### Locating a required band gap among crystals that contain sulfur

This search aims to identify, among 12 crystals that contain sulfur, one whose band gap equals 2.09 eV within 0.04 eV. The band gap of each candidate is computed individually with PBE+D2 in Quantum ESPRESSO 7.5.

The volume per atom of each candidate is known from earlier calculations and is listed below.

| candidate | structure | volume per atom (Å³) |
|---|---|---|
| NiS | NiAs type | 12.996 |
| Rb2S | antifluorite | 37.853 |
| GeSnS2 | R-3m | 21.391 |
| MnS | rock salt | 15.606 |
| MoTeS | R3m | 21.159 |
| MoS2 | P6_3/mmc | 18.253 |
| Mg2ZnCdS4 | P4mm | 17.751 |
| Al4TeSe2S | P3m1 | 25.169 |
| Sc2Ge2S5 | P-3m1 | 20.432 |
| FeS | rock salt | 13.962 |
| FeS | NiAs type | 11.921 |
| CdS | rock salt | 19.503 |

In earlier results for crystals that contain sulfur, the band gaps and volumes per atom mostly rise together: a larger volume per atom goes with a larger band gap. The search draws on this. The first calculation concerns FeS (NiAs type). Its band gap comes out at 0.00 eV. Because the result lies below the target, the choice falls on a crystal with a larger volume per atom, namely Rb2S (37.853 Å³). The calculated value is 2.08 eV. This crystal is therefore the one sought, and the search ends here.